Searching crystals of three elements for a wanted maximum zone-centre phonon frequency without LO shift

We look for a maximum zone-centre phonon frequency without LO shift of 881.1 cm⁻¹, within 30.0 cm⁻¹, among 12 crystals of three elements, calculating one candidate at a time with PET-OMAD-S in UPET 0.3.1. Each candidate's mean atomic mass is already available:

| candidate | structure | mean atomic mass (u) |
|---|---|---|
| Si4Sn5Pb7 | P3m1 | 134.77 |
| YSc7N8 | Cmmm | 32.23 |
| VCu3S4 | I-42m | 46.23 |
| Cu5PdSn6 | P-3m1 | 94.70 |
| Zn2TeSe | R3m | 84.33 |
| Hf3S3N2 | P-62m | 82.46 |
| Zn2CdSe3 | I-4m2 | 80.01 |
| Si4SnC5 | P3m1 | 29.11 |
| MgAlAg2 | Heusler | 66.76 |
| Sr2Zn5Pt5 | Amm2 | 123.13 |
| Zr4As5P3 | Pm | 69.37 |
| TiSi3O8 | Pmmm | 21.68 |

For crystals of three elements, earlier results suggest that the maximum zone-centre phonon frequency without LO shift is mostly lower when the mean atomic mass is higher. We let this guide the search.

First comes Cu5PdSn6: 231.7 cm⁻¹. Too low. We pick a crystal with a lower mean atomic mass, TiSi3O8 (21.68 u), and get 908.0 cm⁻¹. After two runs, TiSi3O8 reaches 908.0 cm⁻¹, which meets the target of 881.1 cm⁻¹.